### Screening crystals of space group P4mm for a chosen formation energy

The aim was to find, among 12 crystals of space group P4mm, one whose formation energy is −0.4169 eV/atom to within 0.0700 eV/atom. I used r2SCAN+rVV10 in VASP 6.6.1 and calculated one candidate at a time.

The following table shows, for every candidate, the volume per atom known from earlier calculations.

| candidate | volume per atom (Å³) |
|---|---|
| MgCdGe2O4 | 13.21 |
| ZnCdGeO3 | 14.08 |
| Nb2Cr2CN | 11.40 |
| MgTiO3 | 12.20 |
| Cd2CuSn3O6 | 16.10 |
| MgSnO3 | 13.46 |
| GeSnSe2 | 26.02 |
| GePbSe2 | 26.25 |
| Zn2CdSn3O6 | 16.65 |
| CdSnS2 | 24.46 |
| MgSn3O4 | 17.22 |
| GaInO2 | 15.61 |

For crystals of space group P4mm, earlier results indicate that a larger volume per atom mostly goes with a higher formation energy, and I chose the candidates with this in mind. I started with Nb2Cr2CN, which gives −0.5203 eV/atom. The result lies below the target, so the next candidate was MgTiO3, with a larger volume per atom of 12.20 Å³. Its result is −3.0452 eV/atom. The rule of thumb failed for MgTiO3, whose result moved away from the target. The volume per atom is not the only factor, so I went on with the search. Since the result is too low, the next candidate has a larger volume per atom. I chose GePbSe2 (26.25 Å³), which gives −0.2287 eV/atom. A straight line through the last two results puts the target at a volume per atom of about 25.31 Å³. Of the remaining candidates, GeSnSe2 comes nearest, at 26.02 Å³. It gives −0.1335 eV/atom. The result for GeSnSe2 moved away from the target, against the rule of thumb, so the volume per atom is not all that counts. I continue the search. Since the result is too high, the next candidate has a smaller volume per atom. I chose CdSnS2 (24.46 Å³), which gives −0.3877 eV/atom. This crystal is the one I was looking for.